### Tuning the lattice parameter c of Li2HfF6 (P-31m) by pressure

I need the pressure at which Li2HfF6 (P-31m) has a lattice parameter c of 4.6230 Å, with a tolerance of 0.0060 Å. To find it I ran PBEsol calculations in the unnamed plane-wave code at several settings. Only the following settings can be run: 0, 3, 6 and 9 GPa.

At 3 GPa the result is 4.5757 Å. The value so far is too low. Since pressure usually shortens the lattice parameters, I moved to 0 GPa, which gave 4.6223 Å. The result is within tolerance of the target, so no further runs are needed. Total: two runs.